Using GPAW with LDA+SOC, we calculate the minimum direct gap of 9 crystals that contain selenium, one at a time, looking for a value of 1.110 eV within 0.050 eV. The crystal structures had been relaxed with r2SCAN+D3(BJ) before these calculations were carried out.

The table below lists the mean atomic mass of each candidate, which is already known.

```
candidate,mean atomic mass (u)
HfPtSe2S2 (Pm),99.27
GaSe (P6_3/mmc),74.35
SeO2 (Aea2),36.99
ZrSe3 (P2_1/m),82.03
GaSe (R3m),74.35
AlSe (R3m),52.98
GaInSe2 (P-6m2),85.62
Mo2SeS3 (Pm),61.18
Ga2SeS (P6_3mc),62.62
```

Among crystals that contain selenium, a higher mean atomic mass has mostly gone with a smaller minimum direct gap in earlier results. This helps us decide which candidate to try.

First, AlSe is calculated, giving a minimum direct gap of 1.810 eV. To bring the value down, we pick a crystal with a higher mean atomic mass: GaSe (P6_3/mmc), at 74.35 u. This gives 0.717 eV. A straight line through the last two results puts the target at a mean atomic mass of about 66.67 u. Of the remaining candidates, Ga2SeS comes nearest (62.62 u), and it gives 1.092 eV. That matches the target of 1.110 eV within the tolerance, and the search is complete after three runs.